**The shear strain between [010] and [001] at which GeSnS4 (P2/m) reaches a set band gap**

The target is a band gap of 0.67 eV for GeSnS4 (P2/m), with a tolerance of 0.01 eV. The setting varied is the shear strain between [010] and [001]. Each run uses PBE+D3(BJ) in VASP 6.6.1. Calculations are available only at 0, +2.25, +4.5 and +6.75 %.

The search starts at 0 %. The result is 0.83 eV. A value that is too high came from the first run. That run used a setting at the end of the range. The remaining candidates all lie on one side. +4.5 % comes next. The result is 0.67 eV. The tolerance is met. The search took two runs in total.